## Finding the biaxial strain in the (0001) plane that gives Si3N4 (P31c) a chosen in-plane stress

I tried to determine the biaxial strain in the (0001) plane at which Si3N4 (P31c) reaches an in-plane stress of -2.7 GPa, allowing a deviation of 0.5 GPa. All runs were done with PBEsol in VASP. Only -1, -0.5, +0.5 and +1 % could be used as settings in my runs.

The first calculation was at +1 %, and the result was 4.7 GPa. The value so far was too high. Since more stretching needs more tensile stress, I moved to -0.5 %, which gave -2.4 GPa. Because this result is within the tolerance of the target, I did not need any further runs.